The task is to find the pressure at which TaNbSi2 (R-3m) has a Fermi velocity of 5.43 ×10⁵ m/s, within 0.01 ×10⁵ m/s, using r2SCAN calculations in VASP. The calculations can only be run at a fixed set of settings: 0, 4, 8 and 12 GPa.

A first calculation is made at 12 GPa. It returns 5.51 ×10⁵ m/s. With the first run at a limit of the range and its value too high, the remaining candidates all lie on one side. Trying 4 GPa next gives 5.33 ×10⁵ m/s.

Drawing a straight line through the last two results points to roughly 8.4 GPa. The closest setting on offer, 8 GPa, yields 5.43 ×10⁵ m/s. That is within the tolerance, so the search ends after three runs.